The strain along [100] under uniaxial stress is sought at which GaAlSb2 (Cm) has a minimum direct gap of 1.34 eV within 0.02 eV. Each run is an HSE06@PBE calculation in GPAW. Structures had been relaxed with PBEsol before these calculations. Calculations are available only at 0, +1.2, +2.4 and +3.6 %.

A first run at +1.2 % yields 1.27 eV. This is too low, and one run does not show which way to go, so a second run follows at 0 %. It gives 1.35 eV. The result is within the tolerance, so the search stops here, after two runs. Interpolation between the runs puts exactly 1.34 eV at about +0.15 %.